Using GPAW with HSE06@PBE, runs at several settings were made to find the number of layers at which the electron affinity of ZrS2 (CdI2 type) is 4.98 eV, within 0.01 eV. These calculations start from crystal structures which had been relaxed with PBE+D3(BJ) beforehand. Only the settings 1, 2, 3 and 4 layers were available for the runs.

At 2 layers, the first calculation gives 4.92 eV. The result is below the target, but with only one run it is not clear in which direction to change the setting, so I ran a second calculation at 3 layers, giving 4.96 eV. Since the last change moved the value the right way but not far enough, I went further to 4 layers, where the result is 4.98 eV. As this falls within the allowed deviation from 4.98 eV, the search stopped here, having taken three runs in total.